The question is at which thickness of a hydrogen-capped film with (11-20) faces the minimum direct gap of Ge (P6_3/mmc) reaches 2.92 eV, within 0.09 eV. It is answered by calculations with PBE in VASP 6.6.1. At settings other than 4, 6, 8 and 10 Å, no runs could be done.

At 6 Å, the first calculation yields 2.07 eV.
The result falls short of the target, and one run alone does not show which way the setting should change. A second run at 8 Å gives 1.43 eV.
The step was in the wrong direction. Going to the opposite side, at 4 Å, gives 2.94 eV.
The result therefore agrees with the target of 2.92 eV within the tolerance, and no further run is needed.